# Tuning the lattice parameter c of Ti5Se4 (I4/m) by pressure

Calculations with SOGGA in VASP are used to find the pressure that gives Ti5Se4 (I4/m) a lattice parameter c of 3.379 Å, with a tolerance of 0.004 Å. Runs are available at 0, 2.5, 5 and 7.5 GPa and at no intermediate or further settings.

At 7.5 GPa, the first calculation gives 3.330 Å. It is known that pressure usually shortens the lattice parameters. With the current value too low, this points to 5 GPa as the next setting. The run gave 3.352 Å.

A straight line through the last two runs reaches the target at about 1.9 GPa. The nearest available setting is 2.5 GPa, which gives 3.377 Å. The result is within the tolerance, which ends the search. In total, three runs were needed.